At which share of N replaced by P does the volume per atom of Ge3Sn3N8 (P-6) come to 22.4 Å³, within 0.5 Å³? We answered this with PBE calculations in VASP 6.6.1. Only 0, 25, 62.5, 75 and 100 % are available as settings for the runs.

At 100 %, the result is 27.1 Å³. The first run, at one end of the range of settings, gave a value above the target. All remaining settings lay on one side of it. We therefore ran 62.5 % next, which gave 21.1 Å³.

From a straight line through the last two results, the target lies at about 71 %. At 75 %, the closest setting, the value is 23.4 Å³. 62.5 % and 75 % are adjacent settings, and the target of 22.4 Å³ falls between their results. Neither result lies within the tolerance. The search therefore ends without a match. The nearest result is 23.4 Å³, from 75 %. By linear interpolation, the target would be reached near 70 %.